### On the biaxial strain in the (0001) plane required for a given band gap of LiNbF6 (R-3)

For LiNbF6 (R-3), the biaxial strain in the (0001) plane is sought at which the band gap equals 6.136 eV within a tolerance of 0.005 eV. The calculations are done with r2SCAN in Quantum ESPRESSO. Before these calculations, the structures were relaxed with PBEsol. Only the settings -3, -2, -1 and 0 % are available for the runs.

Starting at −2 %, the calculation gives 6.102 eV.

The value is too low, but the direction in which to move is not yet known. A second run is therefore made at 0 %, giving 6.043 eV.

A straight line through the last two runs reaches the target at about −3.2 %. The nearest available setting is −3 %, which gives 6.138 eV.

This result is acceptable within the tolerance, which ends the search.